The question is at which biaxial strain in the (001) plane the effective hole mass of Al4N3F3 (C2) reaches 2.194 mₑ, within 0.020 mₑ. Calculations with PBE in SIESTA answer it. Calculations are available only at -2, -1, 0, +1 and +2 %, so the answer must be chosen from these settings.

In the first run, at 0 %, the value obtained is 1.971 mₑ.

The value is too low so far, and the direction of change is not yet known, so -2 % is tried next. The result is 1.792 mₑ.

The last two points, joined by a straight line, meet the target at roughly +2.5 %. The closest available setting is +2 %, with a result of 2.181 mₑ.

This agrees with the target of 2.194 mₑ within the tolerance, so the search ends after three runs.